The question was what share of Nb replaced by Ti brings the density of Nb3Al8 (C2/m) to 4.561 g/cm³, give or take 0.060 g/cm³. I searched for the answer with PBE in the unnamed plane-wave code. The settings available to me are 0, 33.3, 66.7 and 100 %, and nothing in between.

Starting at 100 %, I got a value of 3.375 g/cm³. The value from my first run was too low, and that run had used the last setting available in that direction. That left one side only, so I tried 66.7 % and got 3.785 g/cm³. A straight line through the last two runs reaches the target at about 4 %. The nearest setting I could use was 0 %, and it gave 4.601 g/cm³. This is close enough to 4.561 g/cm³, and the search ended with that run.